**Screening of crystals that contain lead with respect to minimum direct gap**

For a set of 17 crystals that contain lead, a candidate with a minimum direct gap of 4.901 eV, within 0.200 eV, was sought. The calculations were performed with GPAW and GLLB-SC, one candidate at a time. All calculations were performed on geometries previously relaxed with r2SCAN. Values of the mean atomic mass, available for all candidates beforehand, are collected below.

| candidate | structure | mean atomic mass (u) |
|---|---|---|
| PbZrO3 | Amm2 | 69 |
| CsPbCl3 | cubic perovskite | 89 |
| MgWPb2O6 | Fm-3m | 72 |
| Ag2PbO2 | C2/c | 91 |
| SnPbSeS | Amm2 | 109 |
| SnPbBr2F2 | P4mm | 87 |
| Ba2PbO4 | I4/mmm | 78 |
| PbZrO3 | P4mm | 69 |
| CdPbSeS | Pmm2 | 108 |
| Zn2Pb2Se3S | Pm | 102 |
| CdPbSe2 | I4/mcm | 119 |
| PbTe | P6_3/mmc | 167 |
| CdPbTe2 | I4/mcm | 144 |
| PbBrCl | P4/nmm | 108 |
| K2PbF6 | Fm-3m | 44 |
| Pb3TeSe2 | Immm | 151 |
| HgPbSe2 | P3m1 | 141 |

The choice of the next candidate was based on earlier results for crystals that contain lead, according to which a higher mean atomic mass is mostly accompanied by a smaller minimum direct gap.

1. The first candidate was Ag2PbO2, for which a minimum direct gap of 3.183 eV was obtained.
2. This result is too low, so a crystal with a lower mean atomic mass was chosen next: PbZrO3 (Amm2), whose mean atomic mass is 69 u. It gave 5.033 eV.

Since this result lies within the tolerance, the search was concluded with this crystal.